We are looking for a crystal among 11 crystals that contain rubidium whose effective hole mass is 3.012 mₑ, give or take 0.080 mₑ. Each candidate is calculated separately with r2SCAN in VASP.

The table below lists the band gap of each candidate, taken from earlier calculations.

| candidate | structure | band gap (eV) |
|---|---|---|
| Rb2Pt3Se2S2 | Cmmm | 1.4 |
| RbI | rock salt | 4.4 |
| RbSnBr3 | cubic perovskite | 0.6 |
| RbTe | Pbam | 1.1 |
| Cs2RbAsBr6 | Fm-3m | 3.2 |
| Rb2KAsClF5 | I4mm | 4.9 |
| Rb4MoS4 | P-43m | 0.8 |
| Rb2LuTlCl6 | P4/mmm | 0.7 |
| RbAgCl2 | P-3m1 | 3.1 |
| RbAuI3 | C2/m | 0.8 |
| RbPbBr3 | Pnma | 3.2 |

We can use a trend from earlier results here. For crystals that contain rubidium, those with a larger band gap mostly also have a larger effective hole mass.

The first candidate is RbPbBr3, and its effective hole mass comes out as 1.510 mₑ. Since the result is too low, the next candidate should have a larger band gap. We take Rb2KAsClF5 (4.9 eV) and get 2.992 mₑ. This is the crystal we were looking for, so the search stops here.